We ask which of 11 crystals of space group R3m that contain antimony has a Fermi velocity of 6.25 ×10⁵ m/s, within 0.10 ×10⁵ m/s. We compute the Fermi velocity for one candidate at a time with PBEsol in SIESTA. Known values of the mean nearest-neighbour distance, from earlier calculations, are listed for each candidate in the table.

| candidate | mean nearest-neighbour distance (Å) |
|---|---|
| CuSnSb2 | 2.62 |
| GaInSbN | 2.20 |
| AlSbP2 | 2.43 |
| CoSnSb2 | 2.53 |
| AuSbSe2 | 2.75 |
| PdSnSb2 | 2.67 |
| TaZnSb2 | 2.64 |
| BSbN2 | 1.74 |
| AuSbS2 | 2.57 |
| NiSnSb2 | 2.55 |
| AuSbTe2 | 2.90 |

The choice of candidates follows a trend in earlier results for crystals of space group R3m that contain antimony. There, a larger mean nearest-neighbour distance mostly comes with a higher Fermi velocity.

The first candidate is AuSbTe2. Its Fermi velocity comes out as 8.81 ×10⁵ m/s. Since the value is above the target, we try AlSbP2, with a smaller mean nearest-neighbour distance of 2.43 Å. This gives 4.49 ×10⁵ m/s. By a linear estimate, the target corresponds to a mean nearest-neighbour distance of about 2.62 Å. CuSnSb2, at 2.62 Å, is the nearest remaining choice. It yields 6.20 ×10⁵ m/s. With this result inside the tolerance, the search identifies this crystal and stops.